The search covers 11 films with (111) faces, of which one with a work function of 5.02 eV, to within 0.06 eV, is required. Each candidate is calculated individually with PBEsol in VASP.

For each candidate, the mean nearest-neighbour distance has been determined in earlier calculations. These values are collected below.

```
candidate       crystal structure                     film  mean nearest-neighbour distance (Å)
Al3Rh(111)             Cu3Au type                    6.7 Å                                 2.66
Mg3Sn(111)             Cu3Au type                    7.7 Å                                 3.12
CoSi2(111)                      –  12 Å, Si at the surface                                 2.28
Fe9Pt5Ru6(111)                  –  11 Å, Ru at the surface                                 2.53
InAg3(111)             Cu3Au type                    4.8 Å                                 2.92
Fe(111)                       fcc                    5.9 Å                                 2.39
LiAl3(111)             Cu3Au type                    9.3 Å                                 2.80
VPt3(111)              Cu3Au type                    4.5 Å                                 2.52
Li5Mg6Al9(111)                  –  12 Å, Mg at the surface                                 2.78
Rh2P(111)            antifluorite                    9.5 Å                                 2.36
NiCu3(111)             Cu3Au type                    4.1 Å                                 2.42
```

In earlier results for films with (111) faces, the mean nearest-neighbour distance and the work function mostly move in opposite directions, those with a larger mean nearest-neighbour distance having a smaller work function. This serves as a guide to the choice.

The search begins with Rh2P(111), whose work function is calculated to be 4.62 eV. The result lies below the target. A candidate with a smaller mean nearest-neighbour distance is therefore selected, namely CoSi2(111), at 2.28 Å, and its calculation yields 5.05 eV. This identifies the crystal sought, and the search concludes after two runs.